The aim was to find which of 13 films with (001) faces had a maximum atomic spin moment of 3.40 μB, within 0.30 μB. The maximum atomic spin moment was calculated for one candidate at a time with WC in FLEUR. Before these calculations, the structures were relaxed with PBEsol. Each candidate's density of states near the Fermi level, as obtained in earlier calculations, is given in the following table.

| candidate | crystal structure | film | DOS within 0.2 eV of the Fermi level (states/eV per atom) |
|---|---|---|---|
| TiAu2(001) | I4/mmm | 12.7 Å | 1.03 |
| MnFe2(001) | Fmmm | 6.0 Å | 1.37 |
| AlIn2Fe4(001) | – | 10 Å, In at the surface | 0.73 |
| Al3Fe2(001) | I4/mmm | 21.4 Å | 0.86 |
| Ni(001) | fcc | 10.4 Å | 1.63 |
| MnO(001) | rock salt | 17.4 Å | 0.48 |
| GdP(001) | rock salt | 17.0 Å | 0.10 |
| HoBi(001) | rock salt | 6.3 Å | 8.98 |
| AlFe4Si2(001) | – | 10 Å, Si at the surface | 0.58 |
| GdZr2P3(001) | – | 8 Å, Zr at the surface | 0.43 |
| Co2Rh(001) | – | 12 Å, Co at the surface | 1.48 |
| Fe4Co(001) | I4/mmm | 14.1 Å | 1.08 |
| MgFeNiO3(001) | – | 13 Å, Ni at the surface | 0.52 |

For films with (001) faces, earlier results indicated that the maximum atomic spin moment was mostly smaller when the density of states near the Fermi level was higher. Candidates were picked on that basis.

The search began with AlFe4Si2(001), which gave 2.06 μB.

Since the value fell short of the target, GdP(001) was chosen for its lower density of states near the Fermi level of 0.10 states/eV per atom. Its result was 6.97 μB.

Too high. A higher density of states near the Fermi level was sought, and MgFeNiO3(001), at 0.52 states/eV per atom, gave 3.58 μB.

It matched 3.40 μB within the tolerance, which identified it as the crystal looked for. The search took three runs.